Which of these 10 crystals that contain fluorine has a band gap of 3.5 eV, within 0.1 eV? We find out by calculating band gap for one candidate after another with r2SCAN+D4 in the unnamed code. The table below gives the mean atomic mass for all candidates, known in advance.

| candidate | mean atomic mass (u) |
|---|---|
| SnF4 (I4/mmm) | 38.9 |
| ScF3 (R-3c) | 25.5 |
| TaF5 (C2/m) | 46.0 |
| TlCdF3 (cubic perovskite) | 74.8 |
| KHF2 (I4/mcm) | 19.5 |
| PbF2 (Pnma) | 81.7 |
| LaF3 (P6_3/mmc) | 49.0 |
| TlF (Pbcm) | 111.7 |
| PbF2 (fluorite) | 81.7 |
| InF3 (R-3c) | 43.0 |

For crystals that contain fluorine, a higher mean atomic mass has mostly gone with a smaller band gap in earlier results, so that's a useful guide here. We start with PbF2 (Pnma), and its band gap comes out at 4.8 eV. Too high. Next is TlF, whose mean atomic mass is higher at 111.7 u, and it gives 3.5 eV. That matches the target of 3.5 eV within the tolerance, so this crystal is the one we wanted.